Task: set the biaxial strain in the (001) plane so that the density of Al2Ni3Pt3 (Pmmm) is 12.55 g/cm³, within 0.01 g/cm³. Method: EAM. Program: LAMMPS 22 Jul 2025. Only the settings 0, +0.8, +1.6 and +2.4 % can be computed.

First run at 0 %. Result: 12.61 g/cm³. The value so far is too high. Since stretching a crystal usually lowers its density, the next setting is +1.6 %. It gives 12.51 g/cm³.

Drawing a straight line through the last two results points to about +0.96 %. The next run is at +0.8 %, the nearest possible. It gives 12.55 g/cm³. This is close enough. The search stops.

The table lists all runs in the order in which they were made.

\begin{tabular}{lr}
\hline
strain (\%) & density (g/cm³) \\
\hline
0 & 12.61 \\
1.6 & 12.51 \\
0.8 & 12.55 \\
\hline
\end{tabular}